Finding the pressure that sets the lattice parameter a of Cu4AgAs3S4 (Pm)

This search finds the pressure for which the lattice parameter a of Cu4AgAs3S4 (Pm) equals 5.4737 Å within 0.0200 Å. Calculations: PBE, VASP. The search is limited to 0, 2, 4 and 8 GPa. Runs at other settings are not possible.

At 8 GPa, the first run gives 5.0502 Å. Because pressure usually shortens the lattice parameters, a result that is too low calls for a move toward 4 GPa. That run gives 5.1758 Å. The change was in the right direction but too small. A run further on, at 0 GPa, gives 5.4646 Å. This is within the tolerance, so the search ends.